## Searching among crystals that contain lanthanum for a crystal with a set elastic constant C33

I search 13 crystals that contain lanthanum for an elastic constant C33 of 419.3 GPa, within 10.0 GPa, calculating each candidate in turn with MACE-MPA-0 in MACE. For each candidate, the mean nearest-neighbour distance from earlier calculations is:

```
candidate,mean nearest-neighbour distance (Å)
LaNdB4C4 (P4/m),1.7849
LaTaSiGeO8 (I-4m2),1.8068
LaNbSi2O8 (I-4m2),1.7607
LiLaSn2O6 (P4/mmm),2.1905
LaCeCl6 (P-6),2.9331
La2Be3As4 (P-6m2),2.3902
LaGd3O6 (P3m1),2.3507
Ca2LaIrO6 (R-3),2.1065
LaTi2AgO6 (P4/mmm),2.1081
KLaCr2O6 (P4/mmm),2.0961
LaGa2 (P6/mmm),2.7870
LaScIn2O6 (P-6m2),2.1890
La2GaCu (P4/mmm),3.1929
```

Earlier results for crystals that contain lanthanum show that those with a larger mean nearest-neighbour distance mostly have a smaller value of elastic constant C33. I use this to choose the next candidate. The first candidate is Ca2LaIrO6, with an elastic constant C33 of 162.1 GPa. Since this falls short, the next candidate should have a smaller mean nearest-neighbour distance. I choose LaNbSi2O8, at 1.7607 Å, and get 417.4 GPa. This crystal meets the target, and I end the search.